Which of the crystals of space group Cm meets the band gap target

Among 15 crystals of space group Cm, one with a band gap of 1.58 eV, within 0.08 eV, is sought. Each candidate gets its own PBE+D3 calculation in SIESTA. The crystal structures had been relaxed with PBEsol before these calculations. For guidance, the known mean atomic mass of all candidates:

```
candidate    mean atomic mass (u)
Ga8AsP7                     53.10
In2Cd3GeO8                  54.82
AlGa2InO6                   37.72
GaInSb2                    107.02
MgZn3SeS3                   49.45
AlInO3                      37.96
Ga6SbAs2P3                  65.24
ZnCdSi2O6                   33.00
Al2Ga3As5                   63.77
Al7Ga2As6P3                 48.38
Al3In2As2P3                 55.34
Ga5SbAs4                    77.01
AlGa3O6                     33.21
GaInO3                      46.51
Al3GaIn2N6                  38.70
```

The choice follows earlier results for crystals of space group Cm: those with a higher mean atomic mass mostly have a smaller band gap.

AlGa2InO6 is calculated first and gives 2.32 eV. Since the value is too high, Al3In2As2P3 is tried next for its higher mean atomic mass of 55.34 u. It gives 1.10 eV. A straight line through the last two results puts the target at a mean atomic mass of about 48.41 u. Of those left, Al7Ga2As6P3 comes nearest (48.38 u) and gives 1.44 eV. Linear estimate from the last two results: a mean atomic mass of about 45.51 u. Next is GaInO3 (46.51 u), the closest left, with 1.46 eV. Since the value is too low, Al3GaIn2N6 is tried next for its lower mean atomic mass of 38.70 u. It gives 1.63 eV. That matches the target of 1.58 eV within the tolerance. Search done after five runs.